Goal: a volume per atom of 13.21 Å³, within 0.40 Å³, among 13 crystals of space group Fdd2. Candidates are run singly with PBE in VASP. Each candidate's mean atomic mass is known in advance:

<table>
<tr><th>candidate</th><th>mean atomic mass (u)</th></tr>
<tr><td>Na2ZnSi2O6</td><td>24</td></tr>
<tr><td>Y3Fe3Sb4</td><td>92</td></tr>
<tr><td>La3Mn3Sb4</td><td>107</td></tr>
<tr><td>Y3Fe3Bi4</td><td>127</td></tr>
<tr><td>Dy3Cr3B</td><td>93</td></tr>
<tr><td>V2Te2O9</td><td>39</td></tr>
<tr><td>Ca3Fe3Sb4</td><td>77</td></tr>
<tr><td>Ca2Ni2Ge</td><td>54</td></tr>
<tr><td>Sm2Co2Ge</td><td>98</td></tr>
<tr><td>ZrSiGe</td><td>64</td></tr>
<tr><td>Tm3Mn3Sb4</td><td>116</td></tr>
<tr><td>TaSiGe</td><td>94</td></tr>
<tr><td>TiGaSb</td><td>80</td></tr>
</table>

Earlier results for crystals of space group Fdd2 show that those with a higher mean atomic mass mostly have a larger volume per atom. This guides the choice of the next candidate.

Starting with Ca2Ni2Ge, the calculated volume per atom is 19.39 Å³. Na2ZnSi2O6 follows, chosen for its lower mean atomic mass of 24 u. Result: 13.40 Å³. The result lies within the tolerance, so the search stops at this crystal.